## A crystal with a given minimum direct gap among crystals that contain nitrogen

Goal: a minimum direct gap of 3.217 eV ± 0.100 eV among 17 crystals that contain nitrogen. Candidates are calculated one by one (PBE0@PBE, GPAW). The crystal structures were relaxed beforehand with PBE.

The mean atomic mass, already known, is listed for each candidate:

| candidate | structure | mean atomic mass (u) |
|---|---|---|
| GaIn2N3 | Cmc2_1 | 56.90 |
| ZrSi5N8 | Pm | 24.55 |
| HfSiGe3SnN8 | Pm | 46.80 |
| YAl2InN4 | P3m1 | 39.21 |
| GaAlN2 | R3m | 31.18 |
| Zr3N2O3 | Cmcm | 43.71 |
| AlBN2 | P-6m2 | 16.45 |
| Si2GeN4 | I-42d | 26.40 |
| YGaN2 | Cm | 46.66 |
| GaInN2 | Pmn2_1 | 53.14 |
| Hf2GeN4 | I-42d | 69.38 |
| Si3Ge3N8 | C2 | 29.59 |
| Hf3Ge3N8 | R3 | 61.82 |
| Ga2B3P2N3 | Cm | 27.58 |
| Zr5SiN8 | I-4 | 42.59 |
| LaIn2N3 | P-3m1 | 68.43 |
| AlNO4 | I-4 | 17.50 |

Earlier results for crystals that contain nitrogen show that those with a higher mean atomic mass mostly have a smaller minimum direct gap. This guides the choice. The first candidate is GaInN2, with a minimum direct gap of 1.954 eV. Too low, hence Zr5SiN8, with mean atomic mass 42.59 u, which is lower. It gives 3.186 eV. The result meets 3.217 eV within the tolerance, and this crystal is the one looked for.